Using SevenNet-l3i5 in SevenNet, we search 9 crystals of space group Imm2 for one with a shear modulus of 114 GPa, allowing a deviation of 4 GPa. Candidates are calculated one at a time.

From earlier calculations, the candidates have the following values of mean nearest-neighbour distance.

```
candidate     mean nearest-neighbour distance (Å)
Ge9Pb                                      2.5195
MgSc2ZnAl2O8                               1.9761
Mg2Hg3Se5                                  2.6446
TaVN2                                      2.1417
CoNiPt                                     2.5664
HfWGeSnO8                                  1.9958
Fe3NiB4                                    1.9520
Zr3HfNbN5                                  2.2584
SiGe9                                      2.4592
```

Among crystals of space group Imm2, earlier results suggest that the shear modulus is mostly lower when the mean nearest-neighbour distance is larger. The search makes use of this trend. We begin with CoNiPt. Its shear modulus comes out as 79 GPa. Too low. The next choice is Zr3HfNbN5, with a smaller mean nearest-neighbour distance of 2.2584 Å, and it yields 111 GPa. That is close enough to 114 GPa, and the search among the crystals is complete.